For Cd6Te5Se (Cm), the question was at which share of Cd replaced by Mg its effective electron mass would equal 0.171 mₑ, within 0.007 mₑ. It was answered with PBEsol calculations run in VASP 6.6.1. Runs were possible only at 0, 33.3, 50, 83.3 and 100 %.

A first run was made at 100 %, giving 0.187 mₑ. Starting from an extreme setting gave a value that was too high. With every remaining setting on one side, 83.3 % was tried next, and the result was 0.166 mₑ. Since this lay within the tolerance, the search was complete. Interpolated between the runs, the setting for exactly 0.171 mₑ was about 87.3 %.